# Finding the share of La replaced by Sc that gives LaS (rock salt) a chosen lattice parameter a

The task is to find the share of La replaced by Sc at which LaS (rock salt) has a lattice parameter a of 4.15 Å, within 0.02 Å, using SevenNet-l3i5 in SevenNet. The choice is limited to 0, 33.3, 66.7 and 100 %, since runs are possible only there.

Starting at 33.3 %, the value is 3.94 Å. The result lies below the target, and one run cannot tell which way to move. Trying 66.7 % gives 3.77 Å.

Reversing direction, a run at 0 % gives 4.16 Å. That lies close enough to the target of 4.15 Å, and the search stops here.